## Choosing among crystals of space group Pm-3m by density

Which of 9 crystals of space group Pm-3m has a density of 1.2 g/cm³, to within 0.2 g/cm³? The density is calculated for one candidate at a time, with PBE in the unnamed plane-wave code.

The mean atomic mass needs no calculation, as it is known for all candidates. It is shown in the table below.

```
candidate  mean atomic mass (u)
Al3GaIr                    68.6
AlMo3C                     65.4
GaO4                       26.7
Ga3S2                      54.7
Sr3Cl4                     57.8
ZnCd3O                     83.7
ZnBe3Se4                   51.0
Re                        186.2
AlH4                        6.2
```

Previous work on crystals of space group Pm-3m shows that a higher mean atomic mass mostly comes with a higher density, which gives us a sensible order in which to try the candidates. For ZnBe3Se4, the first candidate, the calculated density is 5.1 g/cm³. Since the value is too high, we try AlH4, whose mean atomic mass is lower at 6.2 u. The result is 1.3 g/cm³. This is the crystal we were looking for, so the search stops here.